We are given 12 crystals that contain bismuth and wish to find one whose band gap lies within 0.090 eV of 0.651 eV. The band gap is computed for a single candidate at a time, with HSE06 in VASP. Before these calculations were made, each structure was relaxed using r2SCAN+D3(BJ).

The mean atomic mass of each candidate is already known and is given in the table below.

| candidate | structure | mean atomic mass (u) |
|---|---|---|
| Bi2Te2S | R-3m | 141.0 |
| CuBiTeCl2 | Cmcm | 94.2 |
| CuBiSeCl2 | Cmcm | 84.5 |
| BiSbS3 | C2/m | 85.4 |
| BiSbTe3 | R3m | 142.7 |
| NbIr2BiS8 | Pmn2_1 | 78.6 |
| BiI | CsCl type | 167.9 |
| Bi2S3 | Pnma | 102.8 |
| BiSCl | Pnma | 92.2 |
| BiI | rock salt | 167.9 |
| Bi2Sb4Te9 | P-3m1 | 136.9 |
| BiSbTe2Se | R3m | 133.0 |

Among crystals that contain bismuth, a higher mean atomic mass has mostly gone with a smaller band gap in earlier results, and this guides which candidate to try.

1. The first candidate is CuBiTeCl2, whose band gap comes out at 2.142 eV.
2. That is too high, so we turn to a crystal with a higher mean atomic mass: BiSbTe3, whose mean atomic mass is 142.7 u. It gives 0.559 eV.
3. Drawing a straight line through the two most recent results, we expect the target near a mean atomic mass of 139.9 u. The closest remaining candidate is Bi2Te2S, at 141.0 u, which yields 0.725 eV.

So this is the crystal we were seeking, and no further candidates need be examined.